## Pressure as a means of setting the mean nearest-neighbour distance of Sr2HfSnO6 (P4/mmm)

This study seeks the pressure that brings the mean nearest-neighbour distance of Sr2HfSnO6 (P4/mmm) to 2.2041 Å, within 0.0010 Å, by means of PBE calculations with CP2K. The available runs are restricted to settings of 0, 2, 4 and 6 GPa.

The first run, at 0 GPa, gives 2.2318 Å.

The value obtained so far is too high. Since pressure usually brings the atoms closer together, the next run used 2 GPa, which gave 2.2220 Å.

A straight line through the last two runs reaches the target at approximately 5.7 GPa. The nearest available setting, 6 GPa, gives 2.2042 Å.

With this result inside the tolerance, the search is complete after three runs in total.

For reference, the complete sequence of runs is given in the following table.

```
pressure (GPa),mean nearest-neighbour distance (Å)
0,2.2318
2,2.2220
6,2.2042
```